Which pressure gives RuB4 (Pnnm) the wanted volume per atom

Question: for which pressure is the volume per atom of RuB4 (Pnnm) equal to 7.92 Å³, within 0.01 Å³? I settle it with calculations at the MACE-MPA-0 level in MACE 0.3.16. The settings available to me are 0, 2, 4, 6 and 8 GPa, and nothing in between.

My first calculation is at 0 GPa, and the result is 8.09 Å³. So far the value is too high. From physics, pressure lowers the volume per atom. I therefore continue with 2 GPa, and the result is 8.03 Å³.

I draw a straight line through the last two results. It meets the target near 5.7 GPa, so I run at 6 GPa, the closest setting, and get 7.93 Å³. The result lies within the tolerance, and I end the search.